We want the pressure that brings the volume per atom of MgB2Br8 (P-3m1) to 24.8 Å³, with a tolerance of 0.5 Å³. To find it, we run calculations with PBE+D3(BJ) in VASP at several settings. Keep in mind that results can be obtained for 0, 2, 4 and 8 GPa only, so those are the settings we can check.

Run one is at 4 GPa and yields 22.9 Å³.

The value so far is too low. Since pressure lowers the volume per atom, the next setting should be 2 GPa. It gives 24.7 Å³. That is close enough to the target of 24.8 Å³, and we can stop.